Among 10 films with (100) faces, we look for one with an ionisation energy within 0.050 eV of 5.260 eV. Calculations with PBE+D3(BJ) in VASP are run for one candidate at a time. The crystal structures were relaxed beforehand with PBEsol. From earlier calculations we know the band gap of each candidate. These values are collected below.

\begin{tabular}{lrrr}
\hline
candidate & crystal structure & film & band gap (eV) \\
\hline
Cd3Te2Se(100) & I-4m2 & 6.7 Å & 1.38 \\
AlIn2As3(100) & Imm2 & 8.4 Å & 1.15 \\
Al4N3F3(100) & C2 & 16.2 Å & 1.68 \\
In4SbPN2(100) & – & 8 Å, Sb at the surface & 1.00 \\
BeO(100) & P4\_2/mnm & 11.5 Å & 5.84 \\
ZnHg2Te2Se(100) & Imm2 & 6.6 Å & 0.80 \\
Ga2In3SbAs4(100) & Imm2 & 8.5 Å & 0.76 \\
NaZnP(100) & P4/nmm & 8.0 Å & 0.71 \\
ZnCd2SeS2(100) & Imm2 & 8.1 Å & 1.81 \\
AlGa2SbAs2(100) & Imm2 & 8.3 Å & 0.73 \\
\hline
\end{tabular}

Earlier results for films with (100) faces show that those with a larger band gap mostly have a higher ionisation energy. This guides the choice.

The search starts with BeO(100), which gives 6.926 eV. The result is above the target. We therefore turn to a crystal with a smaller band gap, namely ZnCd2SeS2(100) (1.81 eV), and obtain 5.904 eV. The value exceeds the target, which points to a crystal with a smaller band gap. NaZnP(100) has 0.71 eV, and its calculation gives 3.597 eV. A linear estimate based on the last two results points to a band gap of about 1.50 eV. We take Cd3Te2Se(100), whose band gap of 1.38 eV is closest among those left, and get 5.248 eV. Its value matches the target of 5.260 eV within the tolerance, and the search stops after four runs.